# Biaxial strain in the (0001) plane as a handle on the mean nearest-neighbour distance of SiGe2Sn (P3m1)

The question here is which biaxial strain in the (0001) plane brings the mean nearest-neighbour distance of SiGe2Sn (P3m1) to 2.4768 Å, with a tolerance of 0.0010 Å. The runs were done with LDA in VASP. Runs are possible only at the following settings: -1.6, -0.8, 0, +0.8 and +1.6 %.

The search begins with a run at 0 %, which gives 2.4627 Å.

Our value is too low. It is known that stretching a crystal usually moves its atoms apart. Following that, we try +0.8 % and obtain 2.4698 Å.

A straight line through the last two runs reaches the target at about +1.59 %. The nearest available setting is +1.6 %, which gives 2.4773 Å.

That is close enough to the target of 2.4768 Å, and the search stops.